This section asks which thickness of a film with (100) faces gives NbReGe4 (C2/m) a surface energy of 0.90 J/m², within 0.01 J/m², and answers it with MACE-MPA-0 calculations in MACE 0.3.16. Calculations can be done at 4.1, 8.3, 12.4 and 16.5 Å and at no other setting.

The first value, obtained at 12.4 Å, is 0.87 J/m². With the value too low and the direction unknown after one run, the next run is at 8.3 Å. It yields 0.89 J/m². This is within the tolerance, and the search ends.